The question is which of 9 crystals of space group P-3m1 has a minimum direct gap of 1.229 eV, within 0.040 eV. The minimum direct gap is calculated with MS2 in GPAW 26.7.0, one candidate at a time. The geometries come from a prior relaxation with PBE.

For each candidate, the mean atomic mass is already known. It is given below.

```
candidate  mean atomic mass (u)
NaAu3O2                  107.65
RbAu3O2                  118.06
SrMg2FeH8                 16.68
TlAu3O2                  137.88
Sc2GaN3                   33.61
Sc2InN3                   41.13
AlInCu2O4                 41.61
Sc2AlN3                   26.49
KAu3O2                   110.33
```

For crystals of space group P-3m1, earlier results link the mean atomic mass to the minimum direct gap. A higher mean atomic mass mostly means a smaller minimum direct gap. Candidates are chosen accordingly.

The first candidate is SrMg2FeH8. Its minimum direct gap comes out as 2.741 eV. The value lies above the target. So the next candidate should have a higher mean atomic mass. RbAu3O2 is chosen, at 118.06 u. Its result is 1.984 eV. Since the value is too high, TlAu3O2 follows. Its mean atomic mass of 137.88 u is higher. The calculation gives 1.210 eV. The tolerance is met. This crystal is the result of the search.